# Looking through crystals that contain magnesium for a given minimum direct gap

We have 12 crystals that contain magnesium and want one whose minimum direct gap is 4.9 eV, plus or minus 0.2 eV. One candidate at a time, we calculate it with PBE in CP2K. The structures weren't relaxed again. They had been relaxed with PBEsol before.

We start with the mean atomic mass, which is known for all of them.

```
candidate   structure  mean atomic mass (u)
Mg3ZnO4          Cmmm                 25.29
Mg2CrSeO8        Amm2                 25.63
Mg2SiO4          Imma                 20.10
CaMgC2O6          R-3                 18.44
Mg2OsH6         Fm-3m                 27.21
MgZnSi2O6          R3                 24.18
MgNb2O6        P2_1/c                 34.01
Mg3Cd2O5         R-3m                 37.77
Mg2ZrPbO6       Fm-3m                 44.30
Mg4Ga2O7     P6_3/mmc                 26.82
MgZnH2F2         Cmmm                 21.62
MgCd3Sn2O8         Pm                 51.92
```

For crystals that contain magnesium, the mean atomic mass and the minimum direct gap have mostly moved in opposite directions in earlier results: a higher mean atomic mass, a smaller minimum direct gap. That tells us where to look next. First we calculate Mg2OsH6. The result is 3.4 eV. Too low. We go to a lower mean atomic mass and take Mg2SiO4, whose mean atomic mass is 20.10 u. That gives 4.7 eV. This result falls within the tolerance, which makes this crystal the one being looked for.